**Finding the pressure that sets the maximum zone-centre phonon frequency without LO shift of ZrTiO4 (P-4m2)**

For ZrTiO4 (P-4m2), the maximum zone-centre phonon frequency without LO shift should be 701.94 cm⁻¹, within 2.00 cm⁻¹. Which pressure gives this? PET-MAD-S 1.6 calculations in UPET are used to find out. We can run the calculation at 0, 3, 6 and 12 GPa only.

The calculation at 0 GPa comes first. It gives 682.27 cm⁻¹.

The first value was too low, and it came from an end setting. Only one direction is open. The next run uses 3 GPa and gives 694.64 cm⁻¹.

The last two runs give a straight line. It reaches the target at about 4.8 GPa. We run at 6 GPa, the nearest setting, and get 705.89 cm⁻¹.

The results for 3 GPa and 6 GPa bracket 701.94 cm⁻¹. Both miss the tolerance. We report 6 GPa as the closest, with 705.89 cm⁻¹. A straight line through the two results gives about 4.9 GPa for the target.